This entry seeks the thickness of a hydrogen-capped film with (110) faces at which SiGe (zinc blende) has a minimum direct gap of 2.207 eV. A deviation of 0.040 eV is accepted. The runs use BLYP in VASP 6.6.1. Only the settings 4, 5.9, 7.9 and 9.9 Å are available for runs.

The first run, at 9.9 Å, gives 1.317 eV. The first setting tried was the outermost one available. The value it produced was too low. Only one direction is left open. The next run uses 5.9 Å and returns 1.691 eV. The trend is right but incomplete. The run at 4 Å, further along, gives 2.213 eV. This lies within the tolerance, and the search ends.